**A screen of crystals of space group Cm that contain oxygen by volume per atom**

Which of 9 crystals of space group Cm that contain oxygen had a volume per atom of 12.74 Å³, within 0.20 Å³? The volume per atom was calculated for one candidate at a time with rev-vdW-DF2 in VASP.

The known mean atomic mass of the candidates is shown in the following table.

| candidate | mean atomic mass (u) |
|---|---|
| WMo3O12 | 41.48 |
| MgSn3O4 | 55.55 |
| GeSn3O4 | 61.59 |
| Cu3GeO4 | 40.91 |
| CuGeO2 | 42.04 |
| BaSn3O4 | 69.68 |
| Cu2SiSnO4 | 42.24 |
| CdGe2SnO4 | 55.05 |
| CuGeSn2O4 | 54.70 |

The choice of candidates drew on a pattern seen earlier in crystals of space group Cm that contain oxygen: where the mean atomic mass was higher, the volume per atom was mostly larger as well.

Cu3GeO4 was calculated first. Its volume per atom came to 11.21 Å³. Since the value was below the target, Cu2SiSnO4 was tried next, with a higher mean atomic mass of 42.24 u. The result was 15.25 Å³. Too high, and the search moved to a lower mean atomic mass, choosing WMo3O12 (41.48 u), which gave 12.74 Å³. This crystal met the target, and the search ended there.